This part of the report searches for the biaxial strain in the (001) plane that gives TiO2 (P4_2/mnm) a strain normal to the plane of 0.746 %, within 0.100 %, based on calculations with PBE in SIESTA 5.4.2. Only the settings -1.5, -0.75, +0.75 and +1.5 % were available for the runs.

The search begins at +1.5 %, where the result is -0.899 %. Physics gives a clear hint here: a crystal that is stretched in a plane usually gets thinner across it. With the value too low, the next setting to try was -0.75 %, and it produced 0.498 %. The last two runs give a straight line that meets the target at roughly -1.15 %, and the run at the closest available setting, -1.5 %, gives 1.049 %. Neither -1.5 % nor -0.75 % meets the tolerance, although the target of 0.746 % lies between their results and the two settings are neighbours. The closest result is 0.498 %, from -0.75 %. Drawing a straight line between both results gives about -1.09 % for the target.